Our goal is a crystal with a work function of 4.356 eV, allowing 0.040 eV either way. There are 12 films with (101) faces to choose from, and each calculation, done with PBEsol in GPAW 26.7.0, covers one of them.

We start from the mean nearest-neighbour distance of the candidates, which earlier calculations provide:

```
candidate,crystal structure,film,mean nearest-neighbour distance (Å)
Cu2GeSe4(101),I-42m,4.8 Å,2.2902
MnSn2(101),I4/mcm,10.3 Å,2.6724
ZrGeSb(101),P4/nmm,3.5 Å,2.7244
ScGa4Mo2(101),I4/mmm,4.1 Å,2.5760
FeGe2(101),I4/mcm,9.4 Å,2.4320
Hf2Ge(101),I4/mcm,8.2 Å,2.7455
Zr2Ni(101),I4/mcm,4.0 Å,2.4908
Al3Ru2(101),I4/mmm,9.0 Å,2.5063
TiGa(101),P4/mmm,9.1 Å,2.7390
Re2Si(101),I4/mmm,11.1 Å,2.5111
PtGe4(101),P4/nbm,7.6 Å,2.5163
SrNi2Ge2(101),I4/mmm,11.5 Å,2.4473
```

This trend holds for films with (101) faces in earlier results: a larger mean nearest-neighbour distance mostly comes with a smaller work function. It helps us decide which candidate to try.

As a first try we take Cu2GeSe4(101). The calculated work function is 5.650 eV. Since the result exceeds the target, the next candidate has a larger mean nearest-neighbour distance. This is MnSn2(101) (2.6724 Å), which gives 4.354 eV. The result is close enough, so the search can stop here with this crystal.